Out of 13 crystals that contain oxygen, we look for a crystal whose density comes to 6.931 g/cm³, allowing 0.200 g/cm³. Its density is computed candidate by candidate with SevenNet-0+D3(BJ) in SevenNet.

Below, the candidates are listed together with their mean atomic mass, which is already known.

```
candidate    structure  mean atomic mass (u)
BaZrI2O2          P4mm                    86
Y2GaInO6         P-6m2                    46
RbLiBi2O6          R32                    61
YAlSi2O7          C2/m                    26
ScNbPb2O6         Amm2                    65
ScAlGa2O6         C2/m                    31
ZrO2              Pnma                    41
Bi2O3             Pccn                    93
Mg2Zr3TiO10         Cm                    33
Ba2Bi2O5        P2_1/c                    86
LiTaO3             R-3                    47
Ca3GeO           Pm-3m                    42
CdH2O2           P-3m1                    29
```

The choice of candidates is guided by what earlier results show for crystals that contain oxygen, namely that those with a higher mean atomic mass mostly have a higher density. For the first candidate, YAlSi2O7, the density is found to be 3.891 g/cm³. The result falls short of the target. We therefore choose RbLiBi2O6, with its higher mean atomic mass of 61 u, and the calculation gives 7.024 g/cm³. With that, the search is over, since this crystal matches the target within the tolerance after two runs.